One candidate at a time, AM05 calculations in SIESTA give the minimum direct gap of 11 crystals that contain selenium, until one reaches 0.89 eV within 0.04 eV. The underlying structures come from a prior relaxation with PBE.

The table lists the known mean atomic mass of every candidate.

| candidate | structure | mean atomic mass (u) |
|---|---|---|
| ZnSe | zinc blende | 72.2 |
| Ge3SnTe3Se | Cm | 99.8 |
| Pb5SeS4 | Immm | 124.3 |
| LaAsSe3 | P2_1/m | 90.1 |
| Cd2SeS | P6_3mc | 84.0 |
| Zn2SeS | P6_3mc | 60.4 |
| MgPbSeS | Pmm2 | 85.6 |
| Zn4HgTeSe4 | Imm2 | 90.6 |
| Ge2Sn2Te3Se | Cm | 105.6 |
| Pb2SeS | R-3m | 131.4 |
| Li3LaSeC | P3m1 | 41.8 |

In crystals that contain selenium, earlier results link a higher mean atomic mass mostly to a smaller minimum direct gap. This trend guides which candidate comes next.

1. First, ZnSe is calculated: 1.30 eV.
2. Too high, so we move to a higher mean atomic mass: Zn4HgTeSe4, with 90.6 u, gives 0.50 eV.
3. The last two results, joined by a straight line, point to a mean atomic mass of about 81.6 u. The nearest candidate left is Cd2SeS (84.0 u), which gives 0.74 eV.

Of the values computed in three runs, the one for Cd2SeS (0.74 eV) came closest. By those results and the search rule, the wanted crystal should have a mean atomic mass between 72.2 u and 84.0 u. No untried candidate falls there, so the search ends without a result.